**Finding the biaxial strain in the (001) plane that gives Al2O3 (C2/m) a target volume per atom**

Target: a volume per atom of 9.404 Å³ for Al2O3 (C2/m), within 0.030 Å³. The setting varied is biaxial strain in the (001) plane, and each run is carried out with SevenNet-0+D3(BJ) in SevenNet. The permitted settings are fixed at -3, -2, -1 and 0 %, and no other values can be requested.

The search begins with a run at -2 %. The result is 9.199 Å³.

At this point the result is too low. It is known that stretching a crystal usually gives it more volume, so the search moves to 0 %, obtaining 9.454 Å³.

The target is enclosed by the results at -2 % and 0 %. An intermediate setting, -1 %, returns 9.324 Å³.

As the neighbouring settings -1 % and 0 % bracket 9.404 Å³ but both miss the tolerance, the search closes without a result. The nearest value is 9.454 Å³, obtained at 0 %, and a straight line between the two results meets the target at approximately -0.4 %.